# Setting the lattice parameter a of Si3Ge3N8 (P-6) by pressure

The aim here is to find the pressure at which Si3Ge3N8 (P-6) has a lattice parameter a of 7.70 Å, give or take 0.01 Å. Each run uses PBE in VASP. The available settings are limited to 0, 5, 10, 15 and 20 GPa.

Run one is at 5 GPa and comes out at 7.82 Å. So far the result is too high, and pressure usually shortens the lattice parameters. That points to 15 GPa, and the run there gives 7.70 Å. That falls within tolerance, which finishes the search in two runs.